The aim is to identify which of 10 crystals of space group P6_3mc has a maximum zone-centre phonon frequency without LO shift of 213 cm⁻¹, within 9 cm⁻¹. The maximum zone-centre phonon frequency without LO shift is calculated for one candidate at a time with rev-vdW-DF2 in VASP.

The candidates and their previously known mean atomic masses are as follows.

| candidate | mean atomic mass (u) |
|---|---|
| PbS | 119.63 |
| BiTeCl | 124.01 |
| WSeS | 98.29 |
| BiSCl | 92.16 |
| PbBr2 | 122.34 |
| Al2TeSe | 65.13 |
| Ga2TeSe | 86.50 |
| BiSeCl | 107.80 |
| SbTeCl | 94.94 |
| SnS | 75.38 |

For crystals of space group P6_3mc, earlier results indicate that the maximum zone-centre phonon frequency without LO shift is mostly lower where the mean atomic mass is higher. The candidates are chosen on this basis.

The search begins with Ga2TeSe, giving 283 cm⁻¹. Since the value was above the target, WSeS was tried next, with a higher mean atomic mass of 98.29 u. The result was 409 cm⁻¹. Contrary to expectation, WSeS gave a result further from the target, so the mean atomic mass cannot serve as the sole guide. Further candidates are considered. To bring the value down, the search moved to a higher mean atomic mass: BiTeCl, with 124.01 u, gave 190 cm⁻¹. A linear estimate from the last two points places the target near a mean atomic mass of 121.31 u. The closest remaining candidate is PbBr2, at 122.34 u, which yielded 143 cm⁻¹. Against the expected trend, PbBr2 moved the value further from the target. Factors other than the mean atomic mass therefore play a part, and the search goes on. To bring the value up, the next pick had a lower mean atomic mass. It was BiSeCl, whose mean atomic mass was 107.80 u, and the result was 208 cm⁻¹. The value falls within the tolerance, so the search was stopped at this crystal.